### Screening molybdenum vacancies by defect formation energy

The question was which of 12 molybdenum vacancies reaches a defect formation energy of 2.877 eV within 0.050 eV, and we answered it by calculating one candidate at a time with PET-OMat-S in UPET.

The maximum shift of a host atom of every candidate is available from earlier calculations and is collected here.

```
candidate,crystal structure,defect,max. shift of a host atom (Å)
Mo,bcc,"Mo vacancy, cell of 31 atoms",0.02
PtIrMo6,Pm-3,"Mo vacancy, cell of 31 atoms",0.15
ZrMoN2,P-6,"Mo vacancy (site 2 of 3), cell of 35 atoms",0.13
Ag3Ir3W4Mo2,Pm,"Mo vacancy (next to 4 Ag, 4 Ir, 1 Mo and 3 W), cell of 23 atoms",0.13
WMo7,Im-3m,"Mo vacancy (next to 8 Mo), cell of 31 atoms",0.02
TaWMo5P7,P3m1,"Mo vacancy (site 4 of 5), cell of 41 atoms",0.09
CoMo15,Pm-3m,"Mo vacancy (site 2 of 4), cell of 31 atoms",0.03
TaWMo2P4,Amm2,"Mo vacancy (site 2 of 2), cell of 23 atoms",0.07
CoRu2Mo,P4/mmm,"Mo vacancy, cell of 31 atoms",0.04
TaW2MoN4,P3m1,"Mo vacancy, cell of 31 atoms",0.29
CrAlMo,I4mm,"Mo vacancy, cell of 26 atoms",0.10
TiNbMoSi6,P2,"Mo vacancy, cell of 35 atoms",0.15
```

In earlier results for molybdenum vacancies, the defect formation energy was mostly lower where the maximum shift of a host atom was larger. The search uses this as a guide. We started with the Mo vacancy in Ag3Ir3W4Mo2, which gives 1.707 eV. Too low, so a smaller maximum shift of a host atom was needed next. The Mo vacancy in WMo7, with a maximum shift of a host atom of 0.02 Å, yields 2.968 eV. Joining the last two results by a straight line suggests a maximum shift of a host atom of roughly 0.03 Å. The closest remaining candidate is the Mo vacancy in CoMo15, at 0.03 Å, which yields 2.893 eV. The result falls within the tolerance, so this is the crystal the search was looking for.